# Picking a crystal by its density: a look at crystals of space group R-3m

Here the goal is a density of 2.10 g/cm³, to within 0.40 g/cm³, and the candidates are 14 crystals of space group R-3m. Using vdW-DF in SIESTA 5.4.2, we calculate them one at a time.

The table below gives the mean atomic mass, which is known for all candidates:

\begin{tabular}{lr}
\hline
candidate & mean atomic mass (u) \\
\hline
CdIr4 & 176 \\
ZrW3C4 & 86 \\
Li & 7 \\
ZrNb3C4 & 52 \\
CaSi2 & 32 \\
Sc4In3N7 & 44 \\
C & 12 \\
Al4C3 & 21 \\
CoNiO2 & 37 \\
AgAu & 152 \\
HgBr2 & 120 \\
CoPdO2 & 49 \\
CoPtO2 & 72 \\
ZrTa3C4 & 85 \\
\hline
\end{tabular}

Earlier results for crystals of space group R-3m offer a useful guide: those with a higher mean atomic mass mostly have a higher density as well. CoPtO2 goes first, and its density comes out at 10.78 g/cm³. The value lies above the target. A crystal with a lower mean atomic mass should help, so Li (7 u) is next, giving 0.57 g/cm³. On a straight line through the last two results, the target falls at a mean atomic mass of about 17 u. So we try Al4C3, the closest one left at 21 u, and get 2.85 g/cm³. The linear estimate from the last two results is a mean atomic mass of about 16 u. That makes C, with 12 u, the nearest remaining match, and it gives 2.27 g/cm³. This crystal fits the target of 2.10 g/cm³, and the search ends here.